To find which of 11 films that contain nitrogen reaches a band gap of 0.43 eV within 0.10 eV, candidates are calculated in turn with LDA in CP2K. The mean nearest-neighbour distance of each candidate is already known from earlier calculations and is listed in the table below.

| candidate | crystal structure | film | mean nearest-neighbour distance (Å) |
|---|---|---|---|
| GaIn2N3(100) | Cmc2_1 | 5.2 Å | 1.9927 |
| RbC2N3(100) | – | 9 Å, N at the surface | 1.4768 |
| RbPC2N2(100) | – | 9 Å, P at the surface | 1.5511 |
| AlGaPN(11-20) | R3m | 7.1 Å | 1.9636 |
| GaInSbN(11-20) | R3m | 5.8 Å | 2.1227 |
| MgSnN2(11-20) | R3m | 6.8 Å | 1.9796 |
| ScInN2(001) | I4_1/amd | 4.5 Å | 2.1718 |
| TiN(110) | rock salt | 4.5 Å | 2.0264 |
| GaN(110) | zinc blende | 6.4 Å | 1.8769 |
| Ca2IN(11-20) | R-3m | 3.8 Å | 2.4469 |
| Ti2N(001) | I4_1/amd | 8.9 Å | 2.0255 |

Among films that contain nitrogen, a larger mean nearest-neighbour distance has mostly gone together with a smaller band gap in earlier results, and the search uses this as a guide.

The first candidate is RbPC2N2(100), and its band gap comes out as 2.88 eV.

As the result exceeds the target, we turn to a crystal with a larger mean nearest-neighbour distance, namely Ti2N(001) (2.0255 Å), which yields 0.00 eV.

A straight line through the last two results puts the target at a mean nearest-neighbour distance of about 1.9547 Å. Of the candidates left, AlGaPN(11-20) (1.9636 Å) comes nearest, and it gave 0.99 eV.

Joining the last two results with a straight line points to a mean nearest-neighbour distance of about 1.9986 Å. Among those still untried, GaIn2N3(100) (1.9927 Å) is nearest, and its result is 0.23 eV.

As the result falls short of the target, we turn to a crystal with a smaller mean nearest-neighbour distance, namely MgSnN2(11-20) (1.9796 Å), which yields 0.39 eV.

Its result matches the target of 0.43 eV within the tolerance, so the search stops after five runs with this crystal.